For BP (zinc blende), the question is which share of B replaced by Ga gives a volume per atom of 17.7 Å³, to within 0.4 Å³. It is answered with PBEsol calculations in VASP 6.6.1. The choice of setting is confined to 0, 25, 50, 75 and 100 %.

The search starts at 0 %, which gives 11.6 Å³. The search began at one end of the range, where the value came out too low. Moving to the only side left, 50 % gives 15.5 Å³. Drawing a straight line through the last two results gives about 78 %, so the next run is at 75 %, the nearest setting. It gives 17.7 Å³. That is close enough to 17.7 Å³, and the search finishes here.